Which of these 13 crystals of space group Pmm2 that contain selenium has a formation energy of -0.383 eV/atom, within 0.020 eV/atom? Each candidate is calculated in turn, with PET-OMat-S+D3(BJ) in UPET. The mean atomic mass is known for all of them. It is listed below.

| candidate | mean atomic mass (u) |
|---|---|
| Mg8Te7Se | 72.9 |
| ZnPbTeSe | 119.8 |
| ZnCd3SeS3 | 72.2 |
| W2Se3S | 106.1 |
| AlAuTeSe | 107.6 |
| BeCdTeSe | 82.0 |
| Cd8Te7Se | 117.0 |
| ZnHgTeSe | 118.1 |
| Cd4Se3S | 89.8 |
| W3MoTe2Se6 | 114.7 |
| Zn8Te7Se | 93.5 |
| AlAuSeS | 83.7 |
| Hg8Te7Se | 161.1 |

Earlier results for crystals of space group Pmm2 that contain selenium show a trend. Those with a higher mean atomic mass mostly have a higher formation energy. This guides the choice.

1. For Cd4Se3S, the first candidate, the calculation gives -0.581 eV/atom.
2. The last result is too low. So a crystal with a higher mean atomic mass is next: W3MoTe2Se6, with 114.7 u. It gives -0.455 eV/atom.
3. From the last two results, a straight line gives a mean atomic mass of about 128.9 u. The candidate ZnPbTeSe, at 119.8 u, is nearest. It gives -0.305 eV/atom.
4. Too high. Next comes a crystal with a lower mean atomic mass, Cd8Te7Se (117.0 u). Result: -0.373 eV/atom.

That is close enough to -0.383 eV/atom. This crystal is the answer.